The task is to find the pressure that puts the density of Ti2TaNbN4 (P2/m) at 8.768 g/cm³, with a tolerance of 0.020 g/cm³. We calculate with PBE, using VASP. The available settings are 0, 4, 8 and 12 GPa. There are no runs at any other setting.

The first run is at 0 GPa and gives 8.654 g/cm³. We know that pressure raises the density. With the current value too low, that points to 8 GPa, and the run there gives 8.880 g/cm³. A straight line through the last two runs reaches the target at about 4.0 GPa. The nearest available setting is 4 GPa, which gives 8.769 g/cm³. That is close enough to 8.768 g/cm³, within the tolerance, so the search ends after three runs.